This workflow searches 11 crystals that contain antimony for a density of 8.1 g/cm³, accepting results within 0.2 g/cm³. Each candidate is calculated in turn with SevenNet-0 in SevenNet.

The table below gives the known mean atomic mass of every candidate.

| candidate | mean atomic mass (u) |
|---|---|
| Ag3SbO4 (P-43n) | 64 |
| Ge2Sb2Te5 (Cm) | 114 |
| Ga3In3Sb3As2P (Pm) | 92 |
| Nb6AlSb (F4_132) | 88 |
| NaPt4Sb2 (R-3m) | 150 |
| Mn2AlSb (P2_1) | 65 |
| InNiCuSb (P2_1) | 90 |
| AlGaSbP (P3m1) | 62 |
| TiNi2Sb (P6_3/mmc) | 72 |
| Mg3SbN (Pm-3m) | 42 |
| HfRuSb (half-Heusler) | 134 |

Earlier results for crystals that contain antimony show that those with a higher mean atomic mass mostly have a higher density, and this guides the choice of the next candidate.

1. First, Mn2AlSb is calculated, giving 7.2 g/cm³.
2. The last result is short of the target, so the search moves to TiNi2Sb, which has a higher mean atomic mass (72 u). It returns 8.0 g/cm³.

That matches the target within the tolerance, and the search stops.